# Sr2HfSnO6 (C2/m): finding the pressure that gives the wanted minimum direct gap

This report tracks a search: we vary the pressure for Sr2HfSnO6 (C2/m) until its minimum direct gap reaches 4.827 eV within 0.020 eV, calculating with r2SCAN in GPAW 26.7.0. These calculations start from structures that we relax beforehand with PBE. At present the workflow accepts just the settings 0, 1.5, 3 and 4.5 GPa.

We begin with a run at 0 GPa, which gives 4.609 eV. At the outermost setting the first run gives a value that is too low. The remaining candidates all lie on one side, and the next run, with 1.5 GPa, gives 4.703 eV. The last two runs define a straight line that meets the target at roughly 3.5 GPa. We take 3 GPa, the nearest available setting, and obtain 4.792 eV. We move in the right direction but fall short, so the next run is at 4.5 GPa, further on. It yields 4.876 eV. No setting meets the tolerance. The neighbouring settings 3 GPa and 4.5 GPa bracket 4.827 eV, and 3 GPa comes closest with 4.792 eV. Interpolating linearly between them puts the target at about 3.6 GPa.